Here are 11 crystals of space group R3c. We want one whose elastic constant C13 comes to 80.8 GPa, within 3.0 GPa. Candidates are calculated one after another with SevenNet-0+D3(BJ) in SevenNet 0.13.0.

Earlier calculations already give the formation energy of each candidate. The table below lists them.

| candidate | formation energy (eV/atom) |
|---|---|
| HfCdO3 | -2.618 |
| NaNbS3 | -0.978 |
| AlInO3 | -2.348 |
| LiNbO3 | -2.548 |
| MgTiO3 | -3.043 |
| NaTaS3 | -1.042 |
| NaSbS3 | -0.426 |
| ZrCdO3 | -2.468 |
| ScAlO3 | -3.374 |
| CdTiO3 | -2.323 |
| NaVS3 | -0.777 |

The choice of candidates draws on a trend seen in crystals of space group R3c. There, a higher formation energy mostly goes with a lower elastic constant C13.

1. Starting with ScAlO3, we get 114.7 GPa.
2. The result is too high. The next pick is AlInO3, with a higher formation energy of -2.348 eV/atom. It returns 94.3 GPa.
3. This is above the target. A candidate with a higher formation energy should help, and CdTiO3 has one, at -2.323 eV/atom. Its result is 79.9 GPa.

The result falls within the tolerance. This is the crystal the search set out to find.